This search looks for the biaxial strain in the (001) plane at which the density of GaInSb2 (P-4m2) comes to 5.787 g/cm³, within 0.006 g/cm³. Each run uses LDA in VASP. Only the values -1, -0.5, 0, +0.5 and +1 % can be sampled in the calculations.

At +1 %, the first run gives 5.735 g/cm³. The value so far is too low. We know that stretching a crystal usually lowers its density. The next run therefore used +0.5 %. It gave 5.761 g/cm³. From a straight line through the last two points, the target lies at about 0.00 %. The run at 0 % gives 5.788 g/cm³. This is within the tolerance of the target. The search ends here.